Using LDA in FLEUR MaX-R8.1, we calculate the Fermi velocity of 9 crystals of space group F-43m that contain molybdenum one after another until one reaches 3.61 ×10⁵ m/s within 0.07 ×10⁵ m/s. Before these calculations, the crystal structures are relaxed with PBEsol. For every candidate, the mean atomic mass is already known and appears in the following table.

```
candidate,mean atomic mass (u)
TiNbRuMo,84.45
AlNiWMo,91.37
AlCuWMo,92.58
TiAlWMo,88.66
AlCu2Mo,62.51
TiNbRhMo,84.91
TaRuWMo,140.45
TaAlWMo,121.93
TiNbAlMo,65.93
```

The choice follows a trend from earlier results for crystals of space group F-43m that contain molybdenum: those with a higher mean atomic mass mostly show a higher Fermi velocity. For TaRuWMo, the first candidate, we obtain a Fermi velocity of 4.05 ×10⁵ m/s. Being above the target, this points to a crystal with a lower mean atomic mass, and TaAlWMo, at 121.93 u, yields 3.65 ×10⁵ m/s. With this result, the search finds the crystal that matches the target of 3.61 ×10⁵ m/s.